Search over biaxial strain in the (001) plane for a given volume per atom in LiF (rock salt)

For LiF (rock salt), the biaxial strain in the (001) plane that gives a volume per atom of 8.46 Å³, within 0.01 Å³, is sought here with PBE in VASP 6.6.1. The accessible settings are limited to -0.5, 0, +0.5 and +1 %, and no intermediate values can be run.

The search starts at 0 %, which gives 8.36 Å³.

Physically, stretching a crystal usually gives it more volume. The value so far being too low, the next run uses +1 % and produces 8.46 Å³.

This meets the target of 8.46 Å³ within the tolerance, and no further runs are needed after two runs.